We look for a crystal with a band gap of 2.754 eV, within 0.100 eV, among 14 crystals of space group Cm that contain sulfur, calculating one candidate after another with PBE in VASP 6.6.1.

Previous calculations supply the formation energy of all the candidates, gathered in the table below.

| candidate | formation energy (eV/atom) |
|---|---|
| Ag2Bi2Te3S3 | -0.0263 |
| VGaSb4S10 | -0.3107 |
| Mg3HgS4 | -1.0925 |
| Zn2Cd2HgSeS4 | -0.5739 |
| ZnBe3TeSe2S | -0.6564 |
| Mg2SeS | -1.3347 |
| Sn4TeSeS6 | -0.3037 |
| Hf4SN4O | -1.7756 |
| Ge2Sb2Te4S | -0.0701 |
| In6TeC3S2 | 0.3250 |
| Mg2Zn2Cd2S5O | -1.0328 |
| Cu2AuAsSeS3 | -0.0707 |
| TiSnSe2S2 | -0.7169 |
| Sn3TeSeS | -0.3447 |

Looking at earlier results for crystals of space group Cm that contain sulfur, a higher formation energy generally comes with a smaller band gap. This trend, limited to crystals of space group Cm that contain sulfur, shapes the search.

1. The search opens with VGaSb4S10, and the result is 0.440 eV.
2. That is too low, so the next candidate should have a lower formation energy: Hf4SN4O, with -1.7756 eV/atom. It gives 3.032 eV.
3. That is too high, so the next candidate should have a higher formation energy: Mg2SeS, with -1.3347 eV/atom. It gives 2.772 eV.

This is the crystal being sought, so the search ends here.